### Finding the pressure that gives NbAlRu2 (Heusler) a target change in volume per atom

Calculations with LDA in ABINIT are used to find out at which pressure the change in volume per atom of NbAlRu2 (Heusler) equals -2.52 %, to within 0.20 %. The set of settings for which runs can be carried out is fixed to 3, 6, 9 and 12 GPa.

A first run is made at 6 GPa. It gives -2.16 %. This is above the target, and a single run does not show which way to move, so a second run is made at 3 GPa. It gives -1.11 %.

That step was in the wrong direction, so the next run is placed on the opposite side, at 12 GPa. It gives -4.11 %. Since the results at 6 GPa and 12 GPa lie on either side of the target, the next run is placed between them, at 9 GPa. It gives -3.16 %. The search ends without a setting inside the tolerance. Between 6 GPa and 9 GPa, two adjacent settings, the result passes through -2.52 %, yet neither run is close enough. The nearer one is 6 GPa, giving -2.16 %, and a linear estimate puts the target at roughly 7.1 GPa.

All of the runs from the steps above are collected here in the order they were carried out.

| pressure (GPa) | change in volume (%) |
|---|---|
| 6 | -2.16 |
| 3 | -1.11 |
| 12 | -4.11 |
| 9 | -3.16 |